Using SevenNet-l3i5 in SevenNet, we look for the biaxial strain in the (001) plane at which the volume per atom of Ga3InN4 (P-4m2) equals 12.91 Å³ to within 0.02 Å³. Keep in mind that calculations are available only at -1.2, 0, +1.2 and +2.4 %, so the answer has to be one of these settings.

We start at 0 % and obtain 12.77 Å³.

So far the result is too low. Recall that stretching a crystal usually gives it more volume. Following that, we try +2.4 % next and obtain 13.00 Å³.

A linear estimate from the last two points puts the target near +1.5 %. We take the closest setting, +1.2 %, and obtain 12.90 Å³.

That is within the tolerance, which ends the search after three runs.